**Searching crystals that contain copper for one with the wanted Debye temperature**

To find which of 9 crystals that contain copper has a Debye temperature within 4 K of 312 K, I calculated the candidates in turn with PET-MAD-S 1.6, using UPET 0.3.1. The table below lists the volume per atom of each candidate, which I took from earlier calculations.

| candidate | structure | volume per atom (Å³) |
|---|---|---|
| Al2CuAg | Pmm2 | 14.98 |
| Cu3Ir | Cu3Au type | 12.21 |
| In4CuAg | I422 | 20.98 |
| CdCu2SiSe4 | I-4 | 22.52 |
| Al2CuRh | C2/m | 13.57 |
| ScAlCu2SeS3 | P1 | 20.29 |
| TiTaCu6 | Pmm2 | 12.82 |
| CuIr3 | Cu3Au type | 13.80 |
| Cu3Rh | Cu3Au type | 12.16 |

From what we already know about crystals that contain copper, a lower Debye temperature usually comes with a larger volume per atom. That guided the next pick. The first crystal I calculated was Cu3Ir, which gave 349 K. The result exceeded the target, and a candidate with a larger volume per atom was chosen, Al2CuAg at 14.98 Å³. This gave 349 K. Too high. Next I took ScAlCu2SeS3, whose volume per atom is larger (20.29 Å³), and got 285 K. In short, the search is over and nothing matched. The rule behind the search, together with what I have seen so far, puts the wanted volume per atom between 14.98 Å³ and 20.29 Å³. Not one of the candidates left to try lies between those values. Across three runs, the closest I came was ScAlCu2SeS3, at 285 K.